# Searching crystals that contain sulfur for a chosen minimum direct gap

We look for a minimum direct gap of 2.140 eV, within 0.070 eV, among 16 crystals that contain sulfur. Each candidate is calculated separately. The method is optB88-vdW, the program CP2K 2026.2. The crystal structures were relaxed beforehand with PBEsol. The mean atomic mass is already known for every candidate. The table lists it.

```json
[
  {"candidate": "GaInS3", "structure": "R3c", "mean atomic mass (u)": 56.1},
  {"candidate": "TaCuS3", "structure": "Pnma", "mean atomic mass (u)": 68.1},
  {"candidate": "ZnS", "structure": "R3m", "mean atomic mass (u)": 48.7},
  {"candidate": "ZnCd4Se3S2", "structure": "Imm2", "mean atomic mass (u)": 81.6},
  {"candidate": "FeS2", "structure": "Pnnm", "mean atomic mass (u)": 40.0},
  {"candidate": "TiSO5", "structure": "Pnma", "mean atomic mass (u)": 22.8},
  {"candidate": "Zn5SeS4", "structure": "R3m", "mean atomic mass (u)": 53.4},
  {"candidate": "BiSbS3", "structure": "C2", "mean atomic mass (u)": 85.4},
  {"candidate": "Mg2Zn3Se2S3", "structure": "R3m", "mean atomic mass (u)": 49.9},
  {"candidate": "Li6HS2I", "structure": "C2", "mean atomic mass (u)": 23.4},
  {"candidate": "TiZnCu2S4", "structure": "I-42m", "mean atomic mass (u)": 46.1},
  {"candidate": "TiAg4S4", "structure": "I-42m", "mean atomic mass (u)": 67.5},
  {"candidate": "Mg3Cd5SeS7", "structure": "P3m1", "mean atomic mass (u)": 58.6},
  {"candidate": "MgCd3Se3S", "structure": "R3m", "mean atomic mass (u)": 78.8},
  {"candidate": "BaHfS3", "structure": "cubic perovskite", "mean atomic mass (u)": 82.4},
  {"candidate": "TiCu4S4", "structure": "I-42m", "mean atomic mass (u)": 47.8}
]
```

Among crystals that contain sulfur, a higher mean atomic mass mostly goes with a smaller minimum direct gap. Earlier results show this. It guides our choice. We begin with TiCu4S4 and obtain 1.736 eV. The value is below the target. Next comes FeS2, whose mean atomic mass is lower at 40.0 u. The result is 1.363 eV. The rule of thumb did not work for FeS2. Its result lies further from the target. The mean atomic mass is only part of the story. We go on. A candidate with a lower mean atomic mass should bring the value up. The next one is TiSO5, whose mean atomic mass is 22.8 u, and it gives 2.158 eV. The result is close enough to 2.140 eV, and the search stops here.